The aim is to find the strain along [0001] under uniaxial stress at which the volume per atom of Zn3CdTe4 (P3m1) reaches 31.412 Å³, within 0.010 Å³. Calculations with PBE in VASP answer this. The search is restricted to 0, +0.5, +1 and +1.5 %, since runs are possible at these settings alone.

The first run, at 0 %, gives 31.154 Å³. The value obtained so far was too low. It is known that stretching a crystal usually gives it more volume. The next run therefore used +0.5 %, on the side this points to. It gave 31.237 Å³. A linear estimate puts the target at roughly +1.55 %. The nearest setting, +1.5 %, gives 31.405 Å³. The result meets the target of 31.412 Å³ within the tolerance. No further run is needed, and the search ends after three runs.

The table that follows records each run in the sequence in which it was performed.

| strain (%) | volume per atom (Å³) |
|---|---|
| 0 | 31.154 |
| 0.5 | 31.237 |
| 1.5 | 31.405 |